# Search of films that contain titanium for a specified value of density of states near the Fermi level

This section describes a search among 9 films that contain titanium for one whose density of states near the Fermi level equals 0.67 states/eV per atom, within 0.02 states/eV per atom. Each candidate is calculated individually with PBEsol in the unnamed code.

For all candidates, the mean nearest-neighbour distance has already been calculated. The values are collected below.

```
candidate,crystal structure,film,mean nearest-neighbour distance (Å)
TiNbAlC(11-20),P-6m2,7.6 Å,2.24
ZrTiVN3(11-20),P3m1,7.6 Å,2.00
Ti3Cr2N5(100),C2/m,12.6 Å,1.98
TiNbAl2Ru4(10-10),R-3m,5.0 Å,2.48
Ti2Ta2NbSi2Ge2(001),–,"13 Å, Ti at the surface",2.60
HfTiMo2Si4(100),C2/m,6.3 Å,2.43
TiCrC2(11-20),R-3m,8.8 Å,1.98
Ti2Al3Co3(11-20),R3m,5.5 Å,2.44
TiAu4(101),I4/m,6.7 Å,2.70
```

For films that contain titanium, previous results indicate that the density of states near the Fermi level is mostly higher where the mean nearest-neighbour distance is larger. The next candidate is chosen on this basis.

1. The first candidate is Ti2Ta2NbSi2Ge2(001), whose density of states near the Fermi level comes out as 0.95 states/eV per atom.
2. This is too high, so a crystal with a smaller mean nearest-neighbour distance is chosen next: TiNbAlC(11-20), with a mean nearest-neighbour distance of 2.24 Å. It gives 0.59 states/eV per atom.
3. Being below the target, this result points to a crystal with a larger mean nearest-neighbour distance. HfTiMo2Si4(100), whose mean nearest-neighbour distance is 2.43 Å, gives 0.68 states/eV per atom.

The value agrees with the target of 0.67 states/eV per atom within the tolerance, so this crystal is the one being looked for.